At which pressure does Mg2Sn (antifluorite) reach a mean nearest-neighbour distance of 2.9086 Å, within 0.0030 Å? Runs with CHGNet 0.3.0 in the chgnet package answer this. The grid of settings is fixed at 0, 1, 2 and 3 GPa, so every run has to use one of these.

Run 1: 0 GPa, result 2.9502 Å.

Current result: too high. Because pressure usually brings the atoms closer together, 2 GPa is the setting to try next. The run gives 2.9092 Å.

This result is close enough to 2.9086 Å, and the search ends.